# Crystals of space group R3: a search by density of states near the Fermi level

Among 11 crystals of space group R3, which one has a density of states near the Fermi level of 0.75 states/eV per atom, within 0.01 states/eV per atom? Calculations with optB88-vdW in VASP check one candidate at a time. The geometries used here were relaxed with another method, PBEsol.

Each candidate's mean atomic mass is known in advance. It is given below.

| candidate | mean atomic mass (u) |
|---|---|
| Co3PtSi4 | 61 |
| MnCo3Ge3Pb | 82 |
| Si7Ge | 34 |
| Co3NiSi4 | 43 |
| MnCo3Si3Pb | 65 |
| AlCo4Ge3 | 60 |
| InCo4Ge3 | 71 |
| ZnCo4Ge3 | 65 |
| GaCo4Ge3 | 65 |
| MnCo3Sn3Pb | 99 |
| Co3RuSi4 | 49 |

Earlier results for crystals of space group R3 show that a higher mean atomic mass mostly goes with a higher density of states near the Fermi level. We use this to choose. First candidate: Co3NiSi4. Result: 0.38 states/eV per atom. That is too low. So a crystal with a higher mean atomic mass is next: InCo4Ge3, with 71 u. It gives 0.75 states/eV per atom. This crystal matches the target. The search ends.